At which share of As replaced by Sb does the formation energy of CdSiAs2 (I-42d) reach -0.0204 eV/atom, within 0.0100 eV/atom? Calculations with r2SCAN in VASP answer this. Runs can only be done at 0, 25, 50, 75 and 100 %. Nothing in between is available.

The search begins at 50 %, with a result of -0.0664 eV/atom. This is too low, and a single run does not show which way to go. A second run at 25 % gives -0.1325 eV/atom.

From a linear estimate through the last two points, the target lies near 67 %. The closest available setting, 75 %, yields -0.0258 eV/atom. That is close enough to the target of -0.0204 eV/atom, so the search stops here after three runs.

Below, the runs discussed above are listed in the sequence in which they were performed.

```json
[
  {"share replaced (%)": 50, "formation energy (eV/atom)": -0.0664},
  {"share replaced (%)": 25, "formation energy (eV/atom)": -0.1325},
  {"share replaced (%)": 75, "formation energy (eV/atom)": -0.0258}
]
```